The task is to find, among 16 crystals of two elements, one with a minimum optical phonon frequency of 62.6 cm⁻¹ within 9.0 cm⁻¹. The minimum optical phonon frequency is calculated with PBE in CP2K, candidate by candidate. The table lists the volume per atom of each candidate as obtained in earlier calculations.

| candidate | volume per atom (Å³) |
|---|---|
| Ge3C5 (P-43m) | 10.5 |
| Ru3Sb (Cu3Au type) | 15.6 |
| NiW3 (Fm-3m) | 14.9 |
| SiSn (Pmma) | 27.8 |
| ZrSi3 (I4/mmm) | 16.0 |
| Al3Rh (Cu3Au type) | 14.5 |
| CeO2 (fluorite) | 13.7 |
| Sn3N4 (I-43d) | 15.4 |
| SnC7 (P-43m) | 8.1 |
| CaF2 (fluorite) | 14.2 |
| PtRh (R-3m) | 15.0 |
| WGe2 (I4/mmm) | 15.6 |
| Sn3C5 (P-43m) | 13.4 |
| Nb3Sb (Pm-3n) | 18.7 |
| Si3Sn (R3m) | 24.2 |
| SiGe (P2_1/m) | 22.1 |

Earlier results for crystals of two elements show that those with a larger volume per atom mostly have a lower minimum optical phonon frequency. This guides the choice. Run 1, ZrSi3: 76.1 cm⁻¹. Above target. The next candidate, SiGe, has a larger volume per atom of 22.1 Å³ and gives 80.3 cm⁻¹. SiGe goes against the expected trend and lands further from the target, so more than volume per atom matters here. The search continues. Since the value is too high, we pick Si3Sn, whose volume per atom is larger at 24.2 Å³. The result is 80.3 cm⁻¹. Since the value is too high, we pick SiSn, whose volume per atom is larger at 27.8 Å³. The result is 61.0 cm⁻¹. SiSn gives 61.0 cm⁻¹, which meets the target of 62.6 cm⁻¹. Total: four runs.